**Finding the pressure that gives NaCNO (R3m) the wanted minimum direct gap**

For NaCNO (R3m), the minimum direct gap should come to 5.283 eV, within 0.010 eV, and the task is to find the pressure that does this. Calculations are made with r2SCAN in GPAW. The setup allows runs at 0, 2.5, 5 and 7.5 GPa, with no settings in between or beyond these.

I start at 5 GPa, which gives 5.359 eV. The result lies above the target, and the direction is not yet known. A run at 7.5 GPa gives 5.416 eV.

A linear estimate from the last two points puts the target near 1.7 GPa. I run at 2.5 GPa, the closest setting, and get 5.285 eV. That is close enough to the target of 5.283 eV, and the search stops after three runs.